A screen of crystals that contain vanadium for a chosen longitudinal speed of sound

We search 11 crystals that contain vanadium for one with a longitudinal speed of sound of 6.592 km/s to within 0.100 km/s. Candidates are calculated one after another using PET-OMat-S in UPET.

The table below lists the volume per atom of the candidates, as obtained in earlier calculations.

| candidate | structure | volume per atom (Å³) |
|---|---|---|
| V2PSe | P-6m2 | 14.545 |
| VMoSi2Ge2 | F222 | 14.223 |
| TiVW | Imma | 16.106 |
| Ti2NbVO8 | C222 | 12.373 |
| VCu3 | P4/mmm | 12.198 |
| ZrVN2 | P-6m2 | 10.309 |
| TiV3W8 | P-4m2 | 16.953 |
| LiVSe2 | R-3m | 18.637 |
| VCr3N4 | Pmmm | 8.758 |
| HfTaVC3 | P3m1 | 10.892 |
| VPt2 | Immm | 14.701 |

The choice of the next candidate follows a tendency seen in earlier results for crystals that contain vanadium, where a larger volume per atom mostly goes with a lower longitudinal speed of sound. Starting with VMoSi2Ge2, we obtain a longitudinal speed of sound of 6.759 km/s. Because this is too high, the search moves to V2PSe, a crystal with a larger volume per atom of 14.545 Å³. Its result is 6.536 km/s. No further crystals need to be examined, since this one meets the target within the tolerance.